# Searching crystals that contain tungsten for a target maximum zone-centre phonon frequency without LO shift

Among 8 crystals that contain tungsten, we look for a maximum zone-centre phonon frequency without LO shift of 425.82 cm⁻¹, give or take 3.00 cm⁻¹. The candidates are calculated one after another using PBE+D3(BJ) in VASP 6.6.1. The table below lists the bulk modulus for every candidate, taken from earlier calculations.

| candidate | bulk modulus (GPa) |
|---|---|
| WMoS2O2 (P-6m2) | 80.52 |
| TaWSe3S (P3m1) | 57.10 |
| WSeS (R3m) | 62.47 |
| WMoSe3S (Cm) | 58.30 |
| WMoS4 (P-6m2) | 64.35 |
| Cu2WSe2S2 (Cmm2) | 29.61 |
| WMoTe2S2 (Cm) | 61.51 |
| W2Mo2SeS7 (P3m1) | 63.46 |

We let earlier results for crystals that contain tungsten guide the choice. In those, the ones with a higher bulk modulus mostly have a higher maximum zone-centre phonon frequency without LO shift.

For WSeS (R3m), the first candidate, we obtain 417.22 cm⁻¹.

That is too low, so the next candidate should have a higher bulk modulus: WMoS4, with 64.35 GPa. It gives 467.14 cm⁻¹.

We need to come down, so we try a lower bulk modulus: W2Mo2SeS7 at 63.46 GPa, which gives 465.28 cm⁻¹.

After three runs, the search ends without a match. Judging by the results so far and the rule that guided the search, the crystal we want should have a bulk modulus between 62.47 GPa and 63.46 GPa, but none of the untried candidates falls in that range. The closest result came from WSeS (R3m), at 417.22 cm⁻¹.